Search over pressure for a target mean nearest-neighbour distance in Hg3Te2Se (I-4m2)

This search fixes the pressure for which Hg3Te2Se (I-4m2) reaches a mean nearest-neighbour distance of 2.733 Å, give or take 0.005 Å. Calculations: r2SCAN, VASP 6.6.1. The only settings we can calculate are 0, 2, 4 and 6 GPa.

We start at 0 GPa and get 2.775 Å. We know that pressure usually brings the atoms closer together. With the value too high, the next setting is 2 GPa, and it returns 2.736 Å. The value is close enough to 2.733 Å, so the search closes after two runs.